Selecting among films that contain tantalum by work function

Using PBE in CP2K 2026.2, the work function was computed candidate by candidate to find, among 8 films that contain tantalum, one at 4.87 eV within 0.04 eV.

The mean nearest-neighbour distance of each candidate, known from earlier calculations, is listed below.

```
candidate       crystal structure                    film  mean nearest-neighbour distance (Å)
TaNbC(11-20)                 P3m1                   6.2 Å                               2.1126
TaNbN2(010)                  Imm2                   8.6 Å                               2.1268
TiTaRu2(110)               P4/mmm                   6.6 Å                               2.6520
TaWO4(100)                      –  10 Å, O at the surface                               1.9671
Ta2WPN2(10-10)                  –   9 Å, P at the surface                               2.1353
TaRu3(111)             Cu3Au type                   8.9 Å                               2.6362
TaC(11-20)               P6_3/mmc                   3.7 Å                               2.0326
TaNbC2(11-20)               P-6m2                   5.5 Å                               2.0844
```

The selection relied on a trend observed earlier for films that contain tantalum: where the mean nearest-neighbour distance was larger, the work function was mostly larger as well. The search started with Ta2WPN2(10-10) and obtained 4.99 eV. The value lay above the target, and the search moved to a smaller mean nearest-neighbour distance. The candidate TaNbC2(11-20), with a mean nearest-neighbour distance of 2.0844 Å, gave 3.97 eV. A straight line through the last two results placed the target at a mean nearest-neighbour distance of about 2.1293 Å. Of the remaining candidates, TaNbN2(010) came closest, with 2.1268 Å, and gave 4.87 eV. This crystal was therefore identified as the one sought, and the search ended after three runs.